Band gap of ZnS (P6_3mc) as a function of biaxial strain in the (11-20) plane

The aim was to find the biaxial strain in the (11-20) plane at which the band gap of ZnS (P6_3mc) reached 2.30 eV, within 0.02 eV. This was answered with N12 calculations in VASP. The structures used here came from an earlier relaxation with HSE06. The set of settings was fixed in advance at -2.4, -1.2, 0, +1.2 and +2.4 %, so runs could be made at these values only.

The run at 0 % came first and gave 2.45 eV. Too high so far. One run alone could not show the direction, and a second was made at +2.4 %, with 2.15 eV. A linear estimate from the last two runs put the target at about +1.2 %. The run was made at +1.2 %, the nearest available, and gave 2.30 eV. The value lay within the tolerance, which ended the search.